### A search of crystals that contain strontium for a given elastic constant C12

Exercise: which of 10 crystals that contain strontium has an elastic constant C12 of 75.84 GPa, within 2.00 GPa? The elastic constant C12 is calculated one candidate at a time with MACE-MPA-0+D3(BJ) in MACE 0.3.16.

The table lists the formation energy of every candidate, taken from earlier calculations.

<table>
<tr><th>candidate</th><th>structure</th><th>formation energy (eV/atom)</th></tr>
<tr><td>BaSr2ZrTi2O9</td><td>P-3m1</td><td>-3.3813</td></tr>
<tr><td>Sr2ZrSnO6</td><td>P4/m</td><td>-2.9869</td></tr>
<tr><td>SrZrAl2O6</td><td>P4/mmm</td><td>-3.1582</td></tr>
<tr><td>SrSnO3</td><td>cubic perovskite</td><td>-2.4694</td></tr>
<tr><td>Ba2SrTi3O9</td><td>P-3m1</td><td>-3.3354</td></tr>
<tr><td>SrMgFeH6</td><td>F-43m</td><td>-0.4694</td></tr>
<tr><td>Sr2HfGeO6</td><td>Fm-3m</td><td>-3.1064</td></tr>
<tr><td>Sr2ZrPbO6</td><td>P4/mmm</td><td>-2.6465</td></tr>
<tr><td>Sr2HfTiO6</td><td>P4/mmm</td><td>-3.4855</td></tr>
<tr><td>Sr2Ta2O7</td><td>Fd-3m</td><td>-3.2247</td></tr>
</table>

Among crystals that contain strontium, a higher formation energy mostly goes with a lower elastic constant C12, according to earlier results. The search uses this rule. The first run concerns SrZrAl2O6 and gives 134.75 GPa. This result is too high. A crystal with a higher formation energy is tried next. That is SrMgFeH6, with a formation energy of -0.4694 eV/atom. It gives 31.87 GPa. The result falls short of the target. We therefore choose Sr2ZrPbO6, whose formation energy is lower (-2.6465 eV/atom), and obtain 112.53 GPa. The value exceeds the target, so the choice moves to a higher formation energy. SrSnO3 (-2.4694 eV/atom) gives 75.18 GPa. This crystal is the one sought, and the search ends.